## Share of Ga replaced by Al as a means of setting the density of MgGa4CdO8 (F-43m)

The question addressed here is what share of Ga replaced by Al gives MgGa4CdO8 (F-43m) a density of 4.7 g/cm³, allowing a deviation of 0.1 g/cm³. It is answered by calculations with PBEsol in CP2K. The available settings are limited to 0, 25, 50, 75 and 100 %.

The search begins at 0 %, where the result is 5.8 g/cm³. With the first run at the outermost setting and its value too high, only settings on the opposite side are left to consider. The next run, at 50 %, gives 5.1 g/cm³. According to a straight line through the last two values, the target should be met at roughly 79 %. The run at 75 %, the nearest setting available, gives 4.7 g/cm³. As this lies within the tolerance around the target value, 4.7 g/cm³, the search stops here after three runs.